**Finding the share of S replaced by Se that gives TaCu3S4 (P-43m) the wanted maximum zone-centre vibration frequency**

Question: at which share of S replaced by Se does TaCu3S4 (P-43m) reach a maximum zone-centre vibration frequency of 273 cm⁻¹, to within 7 cm⁻¹? The answer comes from PBE calculations run in VASP. The available runs cover 0, 25, 50, 75 and 100 %, and nothing in between or beyond.

The first run, at 75 %, gives 393 cm⁻¹. That is too high, and one run doesn't show which way to go, so a second run follows at 50 %. It gives 399 cm⁻¹. That moved away from the target, so we switch to the other side and try 100 %, which gives 270 cm⁻¹. That is within the tolerance, so the search stops here. An interpolation between the runs puts the exact value of 273 cm⁻¹ at about 99.4 %.